The question was at which biaxial strain in its plane the mean nearest-neighbour distance of SnSe2 (single layer) would be 2.7674 Å, with a tolerance of 0.0020 Å. It was answered by runs with SevenNet-l3i5 in SevenNet. Calculations could be carried out only at -1.2, 0, +1.2 and +2.4 %.

At 0 %, the starting point, the result was 2.7449 Å.

The value so far was too low. Since stretching a crystal usually moves its atoms apart, the next run used +1.2 %, which gave 2.7558 Å.

A straight line through the last two runs reached the target at about +2.5 %. The nearest available setting, +2.4 %, gave 2.7668 Å.

This met the tolerance, and the search stopped after three runs.

Each of the runs described above appears in the table below, in the order in which it was made.

```
strain (%)  mean nearest-neighbour distance (Å)
0                                        2.7449
1.2                                      2.7558
2.4                                      2.7668
```